# Adjusting strain along [010] under uniaxial stress to reach a given uniaxial stress in Li8SiGeO8 (Amm2)

Task: find the strain along [010] under uniaxial stress at which the uniaxial stress of Li8SiGeO8 (Amm2) reaches -1.200 GPa, within 0.200 GPa. Calculations with PBEsol in VASP answer this. Only the following settings are available for runs: -1.6, -0.8, +0.8 and +1.6 %.

The first run, at -1.6 %, gives -2.330 GPa. More stretching needs more tensile stress. As the value is too low, +0.8 % is the next setting to try. It gives 1.147 GPa. A straight-line estimate gives about -0.82 %. The nearest setting, -0.8 %, yields -1.158 GPa. That meets the target within the tolerance. The search stops here after three runs.